Solution: a crystal among crystals that contain titanium with a set effective electron mass

The task is to find, among 10 crystals that contain titanium, one whose effective electron mass is 0.62 mₑ to within 0.06 mₑ. Each candidate is calculated separately with PBEsol+U in SIESTA. These calculations use structures that had already been relaxed with PBE.

The band gap of the candidates, from earlier calculations, is as follows.

| candidate | structure | band gap (eV) |
|---|---|---|
| LaTiAsO6 | P312 | 2.740 |
| Mg2TiSiO6 | R3 | 3.800 |
| Ti2SnPb3O9 | P4mm | 0.960 |
| TiTaAlO6 | P4_2nm | 2.187 |
| ZrHfTi2O8 | P2 | 3.042 |
| BaSrTi2O6 | P4/mmm | 2.070 |
| Li8TiGeO8 | Amm2 | 4.334 |
| ZrTi2Pb3O9 | P4mm | 2.264 |
| PbTiO3 | I4/m | 2.659 |
| BaCa3Ti4O12 | Im-3m | 2.141 |

For crystals that contain titanium, earlier results show that band gap and effective electron mass mostly rise together: a larger band gap usually means a larger effective electron mass. The choice follows from this. Our first choice is ZrHfTi2O8, and its effective electron mass is 0.74 mₑ. The result is above the target. We therefore turn to a crystal with a smaller band gap, namely LaTiAsO6 (2.740 eV), and obtain 0.75 mₑ. The result for LaTiAsO6 moved away from the target, against the rule of thumb, so the band gap is not all that counts. The search continues. Since the value is too high, we choose PbTiO3, whose band gap is smaller, at 2.659 eV. Its result is 2.32 mₑ. The rule of thumb fails for PbTiO3, whose result moved away from the target. So the band gap is not the whole story. We continue the search. To bring the value down, we pick a crystal whose band gap is smaller: Ti2SnPb3O9, at 0.960 eV. The result is 0.49 mₑ. To bring the value up, we pick a crystal whose band gap is larger: BaCa3Ti4O12, at 2.141 eV. The result is 0.60 mₑ. With 0.60 mₑ, BaCa3Ti4O12 meets the target. In all, five runs were needed.